### Finding the biaxial strain in the (001) plane that gives CrAlB3 (Cm) a target mean nearest-neighbour distance

For CrAlB3 (Cm), we look for the biaxial strain in the (001) plane at which the mean nearest-neighbour distance comes to 1.935 Å within 0.002 Å. All runs use PBE and are done in SIESTA. Runs can be done at -3, -2, -1 and 0 %, but not at any setting in between or beyond.

We start at 0 % and get 1.961 Å. Physics helps here: stretching a crystal usually moves its atoms apart. As the current value is too high, we move to -2 %. The result is 1.935 Å. This result is close enough, so no further runs are needed.